The biaxial strain in its plane at which VSn2Se6 (single layer) attains a given maximum atomic spin moment

For VSn2Se6 (single layer), the aim is a maximum atomic spin moment of 1.038 μB, within 0.005 μB, by adjusting the biaxial strain in its plane. Each run is calculated with PBE in VASP 6.6.1. Calculations are available only at 0, +0.75, +1.5 and +3 %.

A first calculation at 0 % gives 1.104 μB. The first run, at the extreme end of the available settings, gives a value above the target, so only the settings on one side remain. The next is +1.5 %, which gives 1.035 μB. The result meets the target of 1.038 μB within the tolerance, so the search stops here. Interpolation between the runs puts exactly 1.038 μB at about +1.435 %.